## Target density of BaZrN2 (P4/nmm): determination of the strain along [001] under uniaxial stress

The strain along [001] under uniaxial stress is sought at which BaZrN2 (P4/nmm) has a density of 5.892 g/cm³ within 0.006 g/cm³. Each run is a PBEsol calculation in GPAW 26.7.0. The accessible settings are limited to -1.5, 0, +1.5 and +3 %.

The first run, at 0 %, gives 5.977 g/cm³.
The value so far is too high. Since stretching a crystal usually lowers its density, the next setting is +3 %, which gives 5.893 g/cm³.
The target 5.892 g/cm³ is met within the tolerance, which ends the search after two runs.